The task was to find, by calculation with PBEsol in VASP 6.6.1, the biaxial strain in the (001) plane at which MgTaNbO6 (P-42_1m) has a density of 6.51 g/cm³ within 0.02 g/cm³. I should say that runs are possible at -3.6, -2.4, -1.2 and 0 % and at nothing in between.

I started at 0 %, which gave 6.39 g/cm³. Up to now the value is too low. It is known that stretching a crystal usually lowers its density. Following that, the search moves on to -2.4 %, where the result is 6.60 g/cm³. A straight line through the last two runs reaches the target at about -1.4 %. The nearest setting available is -1.2 %, which gave 6.50 g/cm³. With 6.50 g/cm³ at -1.2 %, the target is met. In all, this took three runs.